We want the share of Cd replaced by Ca at which ZnCd3O4 (P-43m) has a volume per atom of 16.72 Å³, give or take 0.05 Å³. To find it we run MACE-MPA-0 calculations with MACE 0.3.16. We're limited here, because the only settings available for a run are 0, 33.3, 66.7 and 100 %.

We start at 66.7 %, which gives 16.25 Å³. Too low, but one run alone doesn't show the direction, so we try 0 % next and get 15.70 Å³.

We stepped the wrong way there. Going to 100 %, on the opposite side, gives 16.70 Å³. That result is within the tolerance, and the search ends.

Putting it all in one place, the table shows the runs from above in the same order as they were carried out.

| share replaced (%) | volume per atom (Å³) |
|---|---|
| 66.7 | 16.25 |
| 0 | 15.70 |
| 100 | 16.70 |